**Finding a target maximum gap near the Fermi level among point defects in crystals that contain indium**

Out of 17 point defects in crystals that contain indium, we look for a crystal whose maximum gap near the Fermi level comes to 0.64 eV, allowing 0.10 eV. Its maximum gap near the Fermi level is computed candidate by candidate with HSE06 in the unnamed code.

Earlier calculations give the distance to the site's neighbours of each candidate, and these values are listed in the table below.

| candidate | crystal structure | defect | mean distance to neighbours (Å) |
|---|---|---|---|
| In7As4P3 | R3 | O-doped, cell of 28 atoms | 2.2971 |
| GaInO3 | P6_3/mmc | 12.5% Al | 1.8777 |
| InCdAgSe3 | Cm | Na-doped, cell of 36 atoms | 2.7761 |
| AgInTe2 | I-42d | P-doped, cell of 32 atoms | 2.4881 |
| Mg2InPN4 | Pmn2_1 | Ge-doped, cell of 64 atoms | 1.8855 |
| InGeTe3 | – | 4.17% P, sheet | 2.2980 |
| GaIn3Sb4 | I-42m | B-doped, cell of 32 atoms | 2.3555 |
| In3AgP2Te2 | P-4m2 | Ge-doped, cell of 32 atoms | 2.6008 |
| In2Si2O7 | Fd-3m | Ge-doped, cell of 44 atoms | 1.8785 |
| In2S3 | R-3c | Se-doped, cell of 40 atoms | 2.7112 |
| GaInCuAgTe4 | I-4 | 20% Hg | 2.8045 |
| In2SeS2 | I4_1md | P-doped, cell of 40 atoms | 2.5333 |
| In3CuP2Te2 | P-4m2 | Si-doped, cell of 32 atoms | 2.5597 |
| NbInO4 | P2/c | P-doped, cell of 24 atoms | 2.4010 |
| InCuO2 | R-3m | Se-doped, cell of 28 atoms | 2.1141 |
| In2GeTe | I-42d | Sn-doped, cell of 32 atoms | 2.7642 |
| In2CdO4 | spinel | 12.5% Ga | 2.0357 |

In earlier results for point defects in crystals that contain indium, a larger distance to the site's neighbours has mostly been accompanied by a smaller maximum gap near the Fermi level. We use this trend to decide which of the candidates to examine. The search begins with P-doped AgInTe2, which yields 0.93 eV. Because the last value is too high, the next candidate should have a larger distance to the site's neighbours. Ge-doped In3AgP2Te2, at 2.6008 Å, is chosen and yields 0.63 eV. Because this result meets the target of 0.64 eV within the tolerance, this crystal is the one the search was after.